A target density of states near the Fermi level among crystals of space group C2 that contain gold

We look for a density of states near the Fermi level of 0.288 states/eV per atom, within 0.005 states/eV per atom, among 9 crystals of space group C2 that contain gold. The candidates are calculated one after the other with PBEsol, run in GPAW. Before we begin, it helps to see what is known. Earlier calculations give the following volumes per atom for the candidates.

```
candidate   volume per atom (Å³)
AgAuSb3                    24.18
In4CuAuSn4                 23.59
In2AgAuSn6                 24.68
GaInAu4                    18.19
InAu4Sn                    19.36
In4AgAuSn4                 24.41
InAu4Sb                    20.51
AgAuSn3                    23.62
InAu4Si                    18.16
```

In earlier results for crystals of space group C2 that contain gold, crystals with a larger volume per atom mostly show a higher density of states near the Fermi level. The choice of candidate follows this trend.

We start the search with InAu4Sn and obtain 0.308 states/eV per atom. Too high. To bring the value down, we move to a smaller volume per atom. The next candidate is GaInAu4 with 18.19 Å³, and it gives 0.288 states/eV per atom. That is close enough to 0.288 states/eV per atom, and the search ends with this crystal.